The task is to find the biaxial strain in the (0001) plane at which BaCaSb4O12 (P-31m) has a band gap of 3.055 eV, to within 0.030 eV. The band gap is calculated with PBEsol in VASP 6.6.1. Calculations can only be carried out at the following settings: -1.6, -0.8, 0, +0.8 and +1.6 %.

The first run, at 0 %, gives 2.883 eV. The value is below the target. With only one run, the direction is not yet known, so we try +1.6 % as well and obtain 2.552 eV. A linear estimate based on the last two runs gives about −0.83 %. Running at the nearest setting, −0.8 %, yields 3.040 eV. This is within the tolerance of the target, so the search ends here.